Which of 10 crystals of four elements has a formation energy of 0.213 eV/atom, within 0.040 eV/atom? The formation energy is calculated with LDA in GPAW 26.7.0, one candidate at a time. The following table lists the mean atomic mass of each candidate, which is already available.

| candidate | structure | mean atomic mass (u) |
|---|---|---|
| Al2InAs2N | I-4m2 | 55.44 |
| AlGaIn4As6 | P3m1 | 83.79 |
| Bi3SbTe5Se | Cm | 146.57 |
| Al4Ni2AgRu | P4/mmm | 54.28 |
| LiAlPbAs2 | Pmmm | 78.19 |
| Zn2Co4AgAu | P2/m | 83.92 |
| Mn3Pd3SiGe2 | P-62m | 73.05 |
| AuCSN | P6_3mc | 63.76 |
| Ba2TiSnO6 | Pmm2 | 53.72 |
| AlGaIn2S6 | P-6m2 | 51.87 |

The choice is guided by earlier results for crystals of four elements, in which a higher mean atomic mass mostly coincides with a higher formation energy.

For the first candidate, Mn3Pd3SiGe2, the formation energy comes out as -0.247 eV/atom. Below the target, the search moves to a higher mean atomic mass and takes Zn2Co4AgAu (83.92 u). This gives 0.187 eV/atom. This result lies within the tolerance, so this crystal is the one looked for.